The question here is which biaxial strain in the (11-20) plane gives AlGaO3 (R3m) a minimum direct gap of 3.043 eV, within 0.009 eV. It is answered by a series of PBEsol calculations in VASP. Calculations are available only at the settings -1.6, -0.8, 0, +0.8 and +1.6 %.

The search begins at 0 %, where the result is 2.958 eV.

Since the result is too low and its dependence on the setting is not yet known, a second calculation is made at +0.8 %, giving 2.912 eV.

The last two results, joined by a straight line, point to about -1.48 %. Since the nearest available setting is -1.6 %, the next run is made there. It gives 3.037 eV.

Since this value is within the tolerance of the target value, no further runs are needed.

The complete sequence of runs is shown in the table that follows, from first to last.

| strain (%) | minimum direct gap (eV) |
|---|---|
| 0 | 2.958 |
| 0.8 | 2.912 |
| -1.6 | 3.037 |